Finding the pressure that gives LiFeAgTe2 (C2/m) a chosen maximum atomic spin moment

We seek the pressure at which LiFeAgTe2 (C2/m) has a maximum atomic spin moment of 2.823 μB, within 0.008 μB. The calculations use PBEsol in VASP 6.6.1. The available settings are 0, 1.5, 3 and 6 GPa. No others can be used.

The search begins at 0 GPa. This gives 2.856 μB. An extreme setting was tried first. The value there is too high. Only one direction is left open. Setting 3 GPa is run next. It yields 2.789 μB. From the last two runs, a straight line gives about 1.5 GPa. We take 1.5 GPa, the nearest setting. It returns 2.822 μB. This is within the tolerance. The search ends.